Question: which of the 10 crystals of three elements has a band gap of 0.58 eV, within 0.10 eV? The band gap is calculated with r2SCAN in GPAW 26.7.0, one candidate at a time. All structures were first relaxed with PBEsol.

Candidates and their known mean atomic mass:

| candidate | structure | mean atomic mass (u) |
|---|---|---|
| ScGaO3 | R3m | 32.54 |
| VCoSi | half-Heusler | 45.99 |
| Cu4BrCl3 | P-43m | 55.05 |
| SiGe3Sn2 | Imm2 | 80.57 |
| MgCr2O4 | I4_1/amd | 27.47 |
| Ti3Ta2Al11 | P4mm | 50.14 |
| Ba2Si3Ge | Imm2 | 71.92 |
| LaPd2Ge2 | I4/mmm | 99.40 |
| K2SnF6 | P-3 | 34.54 |
| TiSiGe | C2/c | 49.53 |

Among crystals of three elements, a higher mean atomic mass has mostly gone with a smaller band gap in earlier results. The choice of candidate follows this trend.

Starting with MgCr2O4, the band gap comes out as 2.57 eV.

Too high, so a crystal with a higher mean atomic mass is next: Ti3Ta2Al11, with mean atomic mass 50.14 u. It gives 0.00 eV.

The linear estimate for the mean atomic mass is about 45.02 u, and of the remaining candidates VCoSi comes nearest, with 45.99 u. It gives 0.82 eV.

The result exceeds the target. Next: TiSiGe, whose mean atomic mass is higher (49.53 u). Result: 0.00 eV.

The search stops here with no crystal found for the target of 0.58 eV. By the rule of the search and the results so far, the mean atomic mass must lie between 45.99 u and 49.53 u, but every untried candidate lies outside this range. The closest result was that of VCoSi, 0.82 eV. Total: four runs.